The question addressed here is which of 12 germanium-doped crystals that contain nitrogen reaches a change in volume per atom of 3.533 %, with a tolerance of 0.300 %. It is answered by calculating the change in volume per atom with MACE-MPA-0+D3(BJ) in MACE, candidate by candidate.

Previous calculations give the following values of the distance to the site's neighbours for the candidates.

```
candidate,crystal structure,defect,mean distance to neighbours (Å)
Al2GaInN4,I-4,"Ge-doped, cell of 32 atoms",1.90
Ca2NCl,R-3m,"Ge-doped, cell of 28 atoms",2.72
Al3NO3,R-3m,"Ge-doped, cell of 28 atoms",2.29
Y3AlN4,R-3m,"Ge-doped, cell of 32 atoms",2.62
Sc2AlN3,Immm,"Ge-doped, −1.5% biaxial strain in the (001) plane, cell of 30 atoms",2.09
Al2Ga2P3N,C2,"Ge-doped, cell of 32 atoms",2.39
Si3N4,P6_3/m,"Ge-doped, cell of 28 atoms",2.25
AlBN2,P3m1,"Ge-doped, cell of 36 atoms",1.82
AlGaInN3,Cm,"Ge-doped, cell of 36 atoms",1.88
Al3GaIn2N6,P3m1,"Ge-doped, cell of 36 atoms",2.39
ScAlGa2N4,P-42m,"Ge-doped, cell of 32 atoms",1.89
Mg2SiSnN4,C2,"Ge-doped, cell of 32 atoms",1.88
```

Earlier results for germanium-doped crystals that contain nitrogen show that those with a larger distance to the site's neighbours mostly have a larger change in volume per atom. This trend guides the choice of the next candidate. Calculated first, Ge-doped Al2Ga2P3N gives a change in volume per atom of 4.319 %. With the value too high, Ge-doped Al3NO3 is chosen next for its smaller distance to the site's neighbours of 2.29 Å. The calculation returns 9.257 %. For Ge-doped Al3NO3 the value moved in the wrong direction. This indicates that the distance to the site's neighbours does not fully determine the result, and the search goes on. With the value too high, Ge-doped AlBN2 is chosen next for its smaller distance to the site's neighbours of 1.82 Å. The calculation returns 3.348 %. This is close enough to the target of 3.533 %, and the search concludes with this crystal after three runs.